Which of 10 crystals that contain gallium has a formation energy of −1.31 eV/atom, within 0.05 eV/atom? To answer this, the formation energy was calculated one candidate at a time using LDA in CP2K. For each candidate, the mean atomic mass is already known, as shown in the table below.

```
candidate     structure  mean atomic mass (u)
Al4GaAs5           Imm2                    55
GaHO2            Pmn2_1                    26
GaInTe2           P-3m1                   110
Ga2Te5             I4/m                   111
ScAlGaN3             Cm                    31
Ga2In2As3P          R3m                    78
AlGaBiAs     I2_12_12_1                    95
GaIn2BiP2          P3m1                    95
AlGa2Sb2As         P3m1                    81
AlGaIn2AsP3          Cm                    62
```

Earlier results for crystals that contain gallium show that those with a higher mean atomic mass mostly also have a higher formation energy, and this trend was used to guide the choice of candidates.

The search begins with AlGaIn2AsP3, for which the calculation gives −0.34 eV/atom. Because the last result is too high, GaHO2 was taken next, as its mean atomic mass of 26 u is lower, and the calculation gives −1.90 eV/atom. According to a straight line through the last two results, a mean atomic mass of about 40 u should meet the target. The closest of the remaining crystals is ScAlGaN3, with 31 u, which gives −1.48 eV/atom. The value is below the target, so the search moves to a candidate with a higher mean atomic mass. This is Al4GaAs5, whose mean atomic mass is 55 u, and it gives −0.46 eV/atom. Because none of the untried candidates has a mean atomic mass between 31 u and 55 u, which is where the results and the search rule place the wanted crystal, we stopped after four runs. The closest value belonged to ScAlGaN3, namely −1.48 eV/atom.